Adjustment of biaxial strain in the (0001) plane to reach a chosen in-plane stress for CdHgS2 (R3m)

The aim is to find the biaxial strain in the (0001) plane that brings the in-plane stress of CdHgS2 (R3m) to 1.1 GPa within 0.2 GPa, using r2SCAN calculations performed in VASP. The available runs are restricted to the settings -2.4, -1.2, +1.2 and +2.4 %.

Starting at -2.4 %, the calculation returns -2.3 GPa.

It is known that more stretching needs more tensile stress. With the present value too low, the appropriate next setting is -1.2 %, and it gives -1.1 GPa.

From the last two runs, a linear estimate puts the target at approximately +1.0 %. The next run is therefore at +1.2 %, the nearest setting available, and gives 1.2 GPa.

With this result the target of 1.1 GPa is met within the tolerance, and the search ends.

All calculations are collected in the following table, in order of execution.

| strain (%) | in-plane stress (GPa) |
|---|---|
| -2.4 | -2.3 |
| -1.2 | -1.1 |
| 1.2 | 1.2 |